# Which of the films with (10-10) faces has the wanted work function

Using PBEsol in VASP, we calculate the work function of 17 films with (10-10) faces one by one until we find a work function of 3.64 eV within 0.06 eV.

The table below lists the mean nearest-neighbour distance for each candidate, taken from earlier calculations.

```
candidate        crystal structure                    film  mean nearest-neighbour distance (Å)
NiRuSi(10-10)                P-62m                  17.3 Å                                2.397
Ni3SbAs2(10-10)                  –  9 Å, Sb at the surface                                2.378
Ta2NbC3(10-10)               P-3m1                  10.9 Å                                2.114
Mn3FeTe4(10-10)              P-3m1                   7.1 Å                                2.613
PdPt(10-10)                      –  9 Å, Pt at the surface                                2.657
WN(10-10)                 wurtzite                   7.5 Å                                1.972
ZnAlNiSn(10-10)                  –  7 Å, Al at the surface                                2.444
BaMg2(10-10)              P6_3/mmc                  11.4 Å                                3.297
Ni2RuSi6(10-10)              P-3m1                   6.7 Å                                2.304
Al5Mo(10-10)                P6_322                   8.5 Å                                2.661
CoPt(10-10)                   R-3m                   4.6 Å                                2.444
HfAl2(10-10)              P6_3/mmc                   9.0 Å                                2.705
RhPb(10-10)                 P6/mmm                  18.0 Å                                2.734
Cd(10-10)                      hcp                   7.6 Å                                2.933
ZrTi2(10-10)                P6/mmm                  12.1 Å                                2.726
SrIn2(10-10)                     –  9 Å, In at the surface                                3.177
NiSe(10-10)              NiAs type                  12.7 Å                                2.432
```

What we know from films with (10-10) faces is that a larger mean nearest-neighbour distance tends to come with a smaller work function. The choice of candidates follows from this.

Our first candidate, ZnAlNiSn(10-10), gives 4.31 eV. That is too high, so the next candidate has a larger mean nearest-neighbour distance: ZrTi2(10-10), with 2.726 Å. It gives 3.60 eV. That makes it the crystal we set out to find.